One candidate at a time, PBE0@PBE calculations in GPAW give the minimum direct gap of 11 crystals of space group Imm2, until one reaches 4.777 eV within 0.100 eV. The crystal structures were relaxed beforehand with a different method, LDA. For all candidates, the mean atomic mass is known beforehand:

<table>
<tr><th>candidate</th><th>mean atomic mass (u)</th></tr>
<tr><td>Al3Sb2As</td><td>66.56</td></tr>
<tr><td>ZnCdHgS3</td><td>79.09</td></tr>
<tr><td>Al4GaAs5</td><td>55.23</td></tr>
<tr><td>ZnCd2Te2Se</td><td>104.06</td></tr>
<tr><td>SrCaHf2O6</td><td>58.07</td></tr>
<tr><td>Al4GaSb5</td><td>78.65</td></tr>
<tr><td>AlIn2SbAs2</td><td>88.04</td></tr>
<tr><td>SrCaSn2O6</td><td>46.11</td></tr>
<tr><td>Ga2InAs3</td><td>79.84</td></tr>
<tr><td>Al4GaP5</td><td>33.25</td></tr>
<tr><td>ZnCd2Te2S</td><td>96.24</td></tr>
</table>

In crystals of space group Imm2, the minimum direct gap is mostly smaller when the mean atomic mass is higher, as earlier results show. The search uses this trend to pick candidates. Calculation of ZnCdHgS3 comes first and gives 2.424 eV. With the value too low, SrCaSn2O6 follows, with a lower mean atomic mass of 46.11 u. It yields 4.765 eV. The result is close enough to the target, and the search stops at this crystal.